# Strain along [100] under uniaxial stress required for a target density in Si5Ge6Sn (Cm)

Sought: the strain along [100] under uniaxial stress that gives Si5Ge6Sn (Cm) a density of 4.37 g/cm³ ± 0.01 g/cm³. Method: PET-OMAD-S. Program: UPET. Calculations are available only at -2.4, -1.2, 0, +1.2 and +2.4 %.

Run 1: 0 %, result 4.32 g/cm³. It is known that stretching a crystal usually lowers its density. As the value so far is too low, the search continued with −1.2 %. The result was 4.35 g/cm³.

The straight line through the previous two results meets the target at roughly −2.0 %, so the next run is at −2.4 %, the closest setting available. It gives 4.38 g/cm³. This meets the target within the tolerance. No further runs were made.